Runs with PBEsol in GPAW were used to locate the pressure at which the minimum direct gap of Ba2TiSnO6 (Fm-3m) equals 3.26 eV to within 0.01 eV. Calculations can only be done at 0, 2, 4, 6 and 8 GPa.

The first run, at 2 GPa, gives 3.17 eV.

The result lies below the target, so a second point is needed to find the direction. At 6 GPa the value is 3.26 eV.

That meets the target within the tolerance, and the search ends there.